### MgZnO2 (P3m1): matching a target electron affinity by varying the thickness of a film with (11-20) faces

We searched for the thickness of a film with (11-20) faces that gave MgZnO2 (P3m1) an electron affinity of 2.89 eV, within 0.01 eV. The calculations used PBE0@PBE in GPAW 26.7.0. Before these calculations, the structures were relaxed with PBEsol. Runs were possible only at 4.9, 6.5, 8.2 and 9.8 Å.

We started at 4.9 Å. The result was 2.79 eV.
The first run sat at the edge of the available settings, and its value came out too low. That left one side to search. 8.2 Å came next and gave 2.94 eV.
One result at 4.9 Å was on one side and one at 8.2 Å on the other. We ran at 6.5 Å, between them, and got 2.89 eV.
This lay within the tolerance of the target, so we stopped.